Calculations with PET-OMat-S+D3(BJ) in UPET are made one candidate at a time, to find which of 10 crystals of space group Imm2 that contain sulfur has a maximum zone-centre phonon frequency without LO shift of 469 cm⁻¹, within 10 cm⁻¹.

As a starting point, here is the volume per atom of each candidate from earlier calculations.

```
candidate   volume per atom (Å³)
Zn2BeSe2S                  19.50
Cd5TeSeS3                  27.62
W2TeS3                     19.55
Hg5TeSeS3                  28.37
ZnHg4Se3S2                 26.50
Cd2HgTe2S                  31.51
Zn2HgSe2S                  23.65
CsInP2S6                   26.57
Zn5Te2SeS2                 23.39
Mg5TeSeS3                  24.83
```

Guided by earlier results for crystals of space group Imm2 that contain sulfur, the search relies on the finding that those with a larger volume per atom mostly show a lower maximum zone-centre phonon frequency without LO shift.

First up is Zn2BeSe2S, with a result of 534 cm⁻¹. Above the target, then. Next in line is Zn5Te2SeS2, chosen for its larger volume per atom of 23.39 Å³, and it gives 294 cm⁻¹. By a linear estimate from the last two results, the target lies near a volume per atom of 20.55 Å³. The closest remaining candidate is W2TeS3, at 19.55 Å³, which yields 419 cm⁻¹. In the end, no crystal turned up. Between 19.50 Å³ and 19.55 Å³ is where the volume per atom of the sought crystal ought to fall, according to both the rule behind the search and the values obtained so far, but every candidate not yet tried lies outside that band. The best near miss was W2TeS3, at 419 cm⁻¹.